Among 12 crystals that contain oxygen, we want one whose longitudinal speed of sound comes to 5.25 km/s, within 0.10 km/s. Calculations run one candidate at a time with MACE-MPA-0 in MACE. The mean atomic mass of each candidate is known beforehand and is shown below.

```
candidate  structure  mean atomic mass (u)
GeSn3O8         P2/m                 46.40
MgZn5O6           Cm                 37.27
ScGaCu2O4       P312                 38.22
YNbSi2O8       I-4m2                 30.50
RbHf2AlO6     P4/mmm                 56.54
GdGa3O6           Cm                 46.24
CdCu2SnO4      P-3m1                 52.78
Y2ScInO6          R3                 43.36
Ce2CoO4       I4/mmm                 57.60
TaAlO4      I4_1/amd                 45.32
Ag3SbO4        P-43n                 63.67
Ti3GeO8         C2/m                 28.69
```

Among crystals that contain oxygen, a higher mean atomic mass has mostly gone with a lower longitudinal speed of sound in earlier results. We use that to guide the choice.

Our first calculation is for TaAlO4 and gives 6.94 km/s.

Being too high, this points towards a higher mean atomic mass. The candidate Ce2CoO4, with a mean atomic mass of 57.60 u, gives 5.26 km/s.

This crystal meets the requirement, which finishes the search after two runs.